Target: a mean nearest-neighbour distance of 2.68 Å, within 0.02 Å. Candidates: 11 crystals of space group R3m. Method: CHGNet 0.3.0 in the chgnet package, one calculation per candidate.

Each candidate's mean atomic mass is already available. Here they are.

```
candidate    mean atomic mass (u)
ScIn3N4                        56
Al3InSb4                       85
Al3InP4                        40
CsLaNF                         76
AlGa3In3Sb7                   102
Al3InAs4                       62
NaCNO                          16
Ga2PN                          46
NaTiBrN                        41
Zn3SeS2                        57
Mg4Zn3O7                       29
```

For crystals of space group R3m, earlier data suggest the mean atomic mass and the mean nearest-neighbour distance mostly rise together: a higher mean atomic mass usually means a larger mean nearest-neighbour distance. This steers the search. Candidate one is NaCNO, and it gives 1.52 Å. That is too low, so a crystal with a higher mean atomic mass is next: AlGa3In3Sb7, whose mean atomic mass is 102 u. It gives 2.73 Å. That is too high, so a crystal with a lower mean atomic mass is next: CsLaNF, whose mean atomic mass is 76 u. It gives 2.68 Å. That matches 2.68 Å closely enough, so this crystal is the one.